At which biaxial strain in the (001) plane does the strain normal to the plane of ScInN2 (Pmm2) reach -0.56 %, within 0.08 %? This is answered with MACE-MPA-0 calculations in MACE. Runs are available only at -1.5, -0.75, +0.75 and +1.5 %.

Starting at +0.75 %, the calculation gives -0.41 %. The last result was too high. Given that a crystal that is stretched in a plane usually gets thinner across it, +1.5 % is chosen next. It yields -0.79 %. Settings +0.75 % and +1.5 % are neighbours, and the target -0.56 % falls between their results. Both lie outside the tolerance, so no setting is accepted. +0.75 % comes closest, with -0.41 %. By linear interpolation the target corresponds to roughly +1.05 %.